# Finding a crystal with a given minimum direct gap among crystals that contain tellurium

We look for a crystal with a minimum direct gap of 2.401 eV, allowing 0.040 eV. There are 11 candidates, all crystals that contain tellurium. The calculations use PBE0@PBE in GPAW, one candidate at a time. Relaxation of the structures was done earlier, with r2SCAN+D3(BJ).

Each candidate's mean atomic mass is known in advance. It is given below.

```
candidate    structure  mean atomic mass (u)
In2Te5          Cmc2_1                 123.9
Mo4Te2SeS5          Cm                  73.2
Ga2TeSe             Cm                  86.5
Ga4TeSe3          P2/m                  80.4
W3MoTeS7            Cm                  83.3
Al8Te2Se3S3         Cm                  50.3
Bi2Sb2Te5S          Cm                 133.2
GaIn5Te3Se3         Cm                 105.3
Mo4Te3SeS4          Pm                  81.2
Ga8Te3Se3S2         Pm                  77.6
MoTe4Br            P-1                 114.4
```

Earlier results for crystals that contain tellurium show that a higher mean atomic mass mostly goes with a smaller minimum direct gap. We use this to choose. We begin with W3MoTeS7 and get 2.661 eV. The result is above the target. We pick a crystal with a higher mean atomic mass. This is GaIn5Te3Se3, at 105.3 u. It gives 1.623 eV. Draw a straight line through the last two results. It meets the target at a mean atomic mass of about 88.8 u. So we try Ga2TeSe, whose mean atomic mass is 86.5 u. It gives 2.378 eV. Ga2TeSe gives 2.378 eV, within the tolerance. Done after three runs.